The density of crystals that contain molybdenum: a search for a given value

Among 14 crystals that contain molybdenum, a crystal with a density of 7.29 g/cm³, within 0.10 g/cm³, was sought. Candidates were calculated one after another with r2SCAN+D3(BJ) in VASP 6.6.1. The mean atomic mass of each candidate was already known and is listed in the following table.

| candidate | mean atomic mass (u) |
|---|---|
| ReMoS4 (P-3m1) | 68.40 |
| ReMo3Te4S4 (Pm) | 92.73 |
| W2MoS6 (Cm) | 72.89 |
| TaW2MoSe8 (Pmm2) | 106.36 |
| Ta3MoSe8 (Imm2) | 105.88 |
| MoSeS (Pm) | 68.99 |
| HfMo3S8 (P-6m2) | 60.24 |
| Nb2Mo2Se3S5 (P3m1) | 64.58 |
| WMoSe3S (Cm) | 91.46 |
| W2Mo2Te3Se4S (Pm) | 107.53 |
| ReMoS4 (Cc) | 68.40 |
| Mo4Te3SeS4 (Pm) | 81.15 |
| W2MoSe2S4 (Cm) | 83.31 |
| WMo3Se4S4 (Cm) | 76.32 |

For crystals that contain molybdenum, a higher mean atomic mass had mostly coincided with a higher density in earlier results, so candidates were selected with this in mind. The first candidate was W2Mo2Te3Se4S, whose density came out as 8.11 g/cm³. As the result lay above the target, WMoSe3S was taken next for its lower mean atomic mass of 91.46 u, and it gave 7.63 g/cm³. From the last two results, a straight line suggested a mean atomic mass of about 80.08 u. Among those left, Mo4Te3SeS4 was nearest at 81.15 u, and its result was 6.28 g/cm³. As the result lay below the target, W2MoSe2S4 was taken next for its higher mean atomic mass of 83.31 u, and it gave 7.36 g/cm³. With this result the crystal being looked for had been found, after four runs.